This search goes through 8 sheets that contain germanium to find one with an electron affinity of 3.87 eV within 0.05 eV. The calculations use PBE in GPAW, one crystal at a time. The geometries were taken from an earlier relaxation with rev-vdW-DF2.

For each candidate, the band gap is already known from previous calculations. The values are:

```json
[
  {"candidate": "Ge2Sb2S5", "form": "2 layers", "band gap (eV)": 0.46},
  {"candidate": "GeI2", "form": "single layer", "band gap (eV)": 2.16},
  {"candidate": "Sc2Ge2S5", "form": "2 layers", "band gap (eV)": 1.00},
  {"candidate": "GePbS3", "form": "single layer", "band gap (eV)": 2.24},
  {"candidate": "Ge2NCl", "form": "2 layers", "band gap (eV)": 0.90},
  {"candidate": "Ge2PBr", "form": "single layer", "band gap (eV)": 1.20},
  {"candidate": "TiGeO3", "form": "single layer", "band gap (eV)": 1.77},
  {"candidate": "GeBi2Te4", "form": "single layer", "band gap (eV)": 1.08}
]
```

Since earlier results for sheets that contain germanium show that a larger band gap mostly goes with a smaller electron affinity, the band gap serves as a guide in this search. The first candidate is Ge2NCl, and its electron affinity comes out as 4.38 eV. This is too high, so a crystal with a larger band gap is next: Ge2PBr, whose band gap is 1.20 eV. It gives 4.27 eV. To bring the value down, we go to a larger band gap. The candidate GeI2, at 2.16 eV, gives 3.70 eV. From a linear estimate through the last two results, the target lies near a band gap of 1.87 eV. The closest remaining candidate is TiGeO3, at 1.77 eV, which gives 3.83 eV. This crystal is the one sought, and the search ends with four runs in total.